The target is a volume per atom of 31.472 Å³ for MgCd2Te2Se (P3m1), within 0.010 Å³. The corresponding strain along [1-100] under uniaxial stress is located by a sequence of PBEsol calculations in VASP 6.6.1. Runs can be performed at -2.4, -1.6, -0.8 and 0 % and at no other settings.

The first run, at 0 %, gives 31.559 Å³. The current value is too high. It is known that stretching a crystal usually gives it more volume. The search therefore moves to -1.6 %, which yields 31.399 Å³. A linear estimate from the last two runs gives about -0.87 %. Since -0.8 % is the nearest available setting, it is used next, yielding 31.478 Å³. The result is within the tolerance, so the search is complete after three runs.